We searched for the pressure that brings the lattice parameter a of Zr2TiSe5S (Cm) to 13.1510 Å within 0.0300 Å, using r2SCAN+D3(BJ) in VASP. No setting other than 0, 1, 2 and 4 GPa can be run.

The first run, at 0 GPa, gives 13.7591 Å. 2 GPa is run next, because the value is too high and pressure usually shortens the lattice parameters. It gives 13.3871 Å. From a straight line through the last two runs, the estimate is 3.3 GPa. The run at 4 GPa, nearest to it, gives 13.1530 Å. That is within tolerance, so no further run is needed. The search took three runs.